We look for a crystal with a surface energy of 1.035 J/m², allowing 0.030 J/m². There are 9 candidates, all films that contain strontium. The calculations use PBEsol in Quantum ESPRESSO 7.5, one candidate at a time. We already have the mean nearest-neighbour distance of each candidate from earlier calculations. They are listed below.

| candidate | crystal structure | film | mean nearest-neighbour distance (Å) |
|---|---|---|---|
| SrCaF4(11-20) | R-3m | 5.9 Å | 2.32 |
| K5Sr2As3(100) | I4/mmm | 5.4 Å | 3.18 |
| SrCaTi2O6(100) | I-42m | 10.8 Å | 1.97 |
| SrAuSi3(100) | I4mm | 4.4 Å | 2.64 |
| Ba3Sr(110) | Fm-3m | 13.7 Å | 4.11 |
| SrSi2(001) | P4_132 | 8.1 Å | 2.62 |
| Sr2CN2Cl2(100) | C2/m | 4.8 Å | 2.00 |
| SrB6(110) | Pm-3m | 5.9 Å | 1.85 |
| SrPd2Ge2(100) | I4/mmm | 8.7 Å | 2.61 |

For films that contain strontium, those with a larger mean nearest-neighbour distance mostly have a lower surface energy. This guides the choice.

First candidate: Sr2CN2Cl2(100). Result: 0.622 J/m². This is too low, so we need a smaller mean nearest-neighbour distance. SrB6(110) has 1.85 Å. Its result is 2.972 J/m². A straight line through the last two results puts the target at a mean nearest-neighbour distance of about 1.97 Å. Of those left, SrCaTi2O6(100) comes nearest, with 1.97 Å. It gives 1.009 J/m². This crystal matches the target. The search ends.